Band gap across crystals that contain magnesium: looking for a match

I am searching 12 crystals that contain magnesium for a band gap of 2.114 eV, within 0.200 eV, calculating one candidate at a time with PBE in GPAW with local orbitals. I used structures relaxed beforehand with r2SCAN. The table below gives the mean atomic mass of each candidate, which I already had.

```
candidate      structure  mean atomic mass (u)
Mg2ZnCdSe2S2          Cm                 56.06
Mg3Cd3SeS5          P3m1                 54.12
MgO            rock salt                 20.15
MgHf2ZnO6             R3                 54.27
MgF2                Pa-3                 20.77
Mg4TeSe3           P-43m                 57.72
Mg7Zn2CdSe4S6         P1                 46.08
Mg2ZnCd2Se2S3         Cm                 59.29
MgC2              I4/mmm                 16.11
MgCd3O4            Pm-3m                 53.19
MgZn8CdSe10         P3m1                 72.47
MgCdSn8Se10         P3m1                 93.81
```

Earlier results for crystals that contain magnesium show that those with a higher mean atomic mass mostly have a smaller band gap. I use this to choose the next candidate.

Candidate 1 is MgO. Result: 4.789 eV.

That is too high, so next is a crystal with a higher mean atomic mass: Mg7Zn2CdSe4S6, at 46.08 u. It gives 2.117 eV.

Good enough: this crystal meets the target, and it took two runs.